**Which pressure gives CdS (wurtzite) the lattice parameter a we want?**

I want the lattice parameter a of CdS (wurtzite) to come to 4.078 Å, within 0.006 Å, and I search for the pressure that achieves this with PET-OMat-S calculations in UPET 0.3.1. Runs are available at 0, 2, 4 and 6 GPa and at no other setting.

I start at 0 GPa and get 4.206 Å.

The current result is too high. I use the fact that pressure usually shortens the lattice parameters to choose the side, and run 4 GPa. The result is 4.115 Å.

Drawing a straight line through the last two results, I expect the target near 5.6 GPa. I run the closest available setting, 6 GPa, and get 4.078 Å.

The result lies within the tolerance, so I am done after three runs.